### A target volume per atom among crystals of three elements

I look for a volume per atom of 14.973 Å³, within 0.500 Å³, among 11 crystals of three elements. The calculations are done with BLYP in SIESTA, one crystal at a time.

The following table gives the mean atomic mass of the candidates, which is known beforehand.

| candidate | structure | mean atomic mass (u) |
|---|---|---|
| La2ZnPt | P4/mmm | 134.6 |
| MgTi2O5 | Pmmn | 25.0 |
| CaHfO3 | cubic perovskite | 53.3 |
| TiMn4Al8 | I4/mmm | 37.2 |
| V2CdO6 | C2/m | 34.5 |
| ScAl3C3 | P6_3/mmc | 23.1 |
| ZnSeO4 | Pnma | 34.7 |
| Zn4S3O | P-43m | 46.7 |
| TiGeO4 | F-43m | 30.7 |
| Hf4BC3 | Pm-3m | 95.1 |
| Al2BN3 | P6_3mc | 17.8 |

Among crystals of three elements, a higher mean atomic mass has mostly gone with a larger volume per atom in earlier results, so I let that steer the search.

My first choice is MgTi2O5, with a result of 13.006 Å³. Too low, then. I move to TiMn4Al8, whose mean atomic mass is higher at 37.2 u, and get 14.547 Å³. This is close enough to the target of 14.973 Å³, so I stop here with this crystal after two runs.